## Finding a target longitudinal speed of sound among crystals of two elements

Which of 13 crystals of two elements has a longitudinal speed of sound of 9.91 km/s, within 0.30 km/s? The longitudinal speed of sound is calculated for one candidate at a time with PBEsol+D3(BJ) in GPAW. For each candidate, the mean nearest-neighbour distance is known from earlier calculations. The values follow.

```
candidate,structure,mean nearest-neighbour distance (Å)
GaAs,wurtzite,2.44
LiH,rock salt,1.96
CaHg,CsCl type,3.17
Li2S,P6_3/mmc,2.27
GaSb,zinc blende,2.62
Al2Au,antifluorite,2.58
ZnO,rock salt,2.12
MgO,rock salt,2.09
Li2S,Pnma,2.39
GaBi,zinc blende,2.71
Li2S,antifluorite,2.42
AlAs,wurtzite,2.44
BaHg,CsCl type,3.48
```

For crystals of two elements, the longitudinal speed of sound mostly falls as the mean nearest-neighbour distance rises. Earlier results show this. The choice of the next candidate follows it.

First candidate: CaHg, with a longitudinal speed of sound of 3.24 km/s. Below the target. The search turns to MgO, whose mean nearest-neighbour distance is 2.09 Å, a smaller value. Its result is 9.78 km/s. This crystal is the one sought. The search ends.